Calculations with PBEsol in GPAW 26.7.0, done one candidate at a time, are used to find which of 13 films with (110) faces that contain platinum has a maximum atomic spin moment of 2.747 μB within 0.090 μB.

From earlier calculations, the density of states near the Fermi level of every candidate is already known:

| candidate | crystal structure | film | DOS within 0.2 eV of the Fermi level (states/eV per atom) |
|---|---|---|---|
| Fe2NiPt3(110) | – | 11 Å, Ni at the surface | 0.78 |
| MnAl2Pt3(110) | – | 13 Å, Mn at the surface | 0.49 |
| Ni3Pt(110) | P4/mmm | 5.6 Å | 1.67 |
| MnPt(110) | P4/mmm | 10.1 Å | 0.70 |
| FeCo2Pt3(110) | P4/mmm | 5.6 Å | 1.35 |
| FePt2Ru(110) | – | 8 Å, Ru at the surface | 1.47 |
| CoNiPt(110) | I4mm | 9.3 Å | 1.25 |
| FeNiPt2(110) | – | 8 Å, Ni at the surface | 0.86 |
| CoPt(110) | P4/mmm | 5.6 Å | 1.67 |
| AlCo2Pt(110) | Pmmm | 8.5 Å | 1.30 |
| MnPtSb(110) | half-Heusler | 8.7 Å | 0.35 |
| FeCo2Pt(110) | – | 8 Å, Pt at the surface | 1.10 |
| FeCoNiPt(110) | Pmm2 | 4.2 Å | 1.03 |

Within films with (110) faces that contain platinum, earlier results link a higher density of states near the Fermi level to a smaller maximum atomic spin moment in most cases, which guides the choice of candidates. Starting with CoPt(110) gives 2.033 μB. Since the result falls short of the target, FeCo2Pt3(110) follows, its density of states near the Fermi level being lower at 1.35 states/eV per atom. The result is 3.110 μB. On a straight line through the previous two results, the target falls at a density of states near the Fermi level of about 1.46 states/eV per atom. Next is FePt2Ru(110) (1.47 states/eV per atom), giving 2.718 μB. The search ends here, since this crystal meets the target of 2.747 μB.